Which pressure gives TiB2 (P6/mmm) a Poisson's ratio of 0.127? A deviation of up to 0.001 is accepted. The Poisson's ratio is calculated with PET-OMAD-S in UPET. Only 0, 2.5, 5 and 7.5 GPa are open to calculation.

At 0 GPa, the result is 0.118.
The value from the first run is too low. That run used an extreme setting, so every remaining setting lies on one side. We try 2.5 GPa next and get 0.123.
A linear estimate from the last two points gives about 4.5 GPa. We run the closest available setting, 5 GPa, and get 0.127.
At 5 GPa we have 0.127, close enough to 0.127. The search ends after three runs.

The runs, in the order they were carried out, are collected here.

| pressure (GPa) | Poisson's ratio |
|---|---|
| 0 | 0.118 |
| 2.5 | 0.123 |
| 5 | 0.127 |